Calculations with PBEsol in GPAW are used to search 15 crystals of space group Amm2 for one whose density comes to 8.2 g/cm³, allowing a deviation of 0.5 g/cm³, with one candidate calculated at a time.

The mean atomic mass of each candidate is already known and is listed in the table below.

| candidate | mean atomic mass (u) |
|---|---|
| Co5IrW2 | 107 |
| Si5Sn3 | 62 |
| Si4GeC3 | 28 |
| V2Si3Ge | 43 |
| MgZrTiO5 | 30 |
| HfPbO3 | 87 |
| Co3Pd2MoSi3 | 63 |
| ZrHf2SiO8 | 50 |
| Cu5AuSn2 | 94 |
| BaSrTe4O12 | 52 |
| Ta3W3B2P2 | 118 |
| MgZrO3 | 33 |
| Co3Ir3W2 | 140 |
| CuAuPt4Sn2 | 160 |
| Hf3Ti2NbN6 | 67 |

The choice of candidates is guided by earlier results for crystals of space group Amm2, in which the density is mostly higher where the mean atomic mass is higher.

The search opens with V2Si3Ge, for which the density comes to 5.5 g/cm³. Because the value is below the target, Hf3Ti2NbN6 is tried next, since its mean atomic mass of 67 u is higher. It returns 10.4 g/cm³. The last two results, joined by a straight line, point to a mean atomic mass of about 56 u. The search therefore continues with BaSrTe4O12, whose mean atomic mass of 52 u is the closest among those left, and obtains 6.0 g/cm³. A linear estimate from the two latest results gives a mean atomic mass of about 60 u for the target, and Si5Sn3, which at 62 u comes nearest among the remaining crystals, gives 4.1 g/cm³. Contrary to what the rule of thumb suggests, the value for Si5Sn3 lies further from the target, and the mean atomic mass clearly does not account for everything. The search proceeds nonetheless. With the value too low, the next choice is Co3Pd2MoSi3, which has a higher mean atomic mass of 63 u and gives 8.5 g/cm³. The search therefore ends with this crystal, which matches the target of 8.2 g/cm³ after five runs.